## Reaching a target density for Si11Ge5 (Pm) by adjusting the biaxial strain in the (010) plane

We want the density of Si11Ge5 (Pm) to equal 3.29 g/cm³, within 0.01 g/cm³. The setting we vary is the biaxial strain in the (010) plane. Each run is an r2SCAN calculation in VASP 6.6.1. Only the following settings can be chosen for a run: -2, -1, 0, +1 and +2 %.

First we try 0 %. We obtain 3.35 g/cm³. The current value is too high. Here the physics helps, since stretching a crystal usually lowers its density. The next setting is therefore +1 %. It gives 3.29 g/cm³. The result is close enough to the target of 3.29 g/cm³. We can stop the search now.